Here I determine, with LDA calculations in VASP, the biaxial strain in the (001) plane at which GaFe2As (P2_1) has a volume per atom of 11.585 Å³ within 0.020 Å³. My calculations cover -2, -1, 0, +1 and +2 % and nothing else.

Starting at 0 %, I get 11.813 Å³.

Because stretching a crystal usually gives it more volume and the current value is too high, the next setting to try is -2 %. It gives 11.586 Å³.

This is within the tolerance, so I stopped after two runs.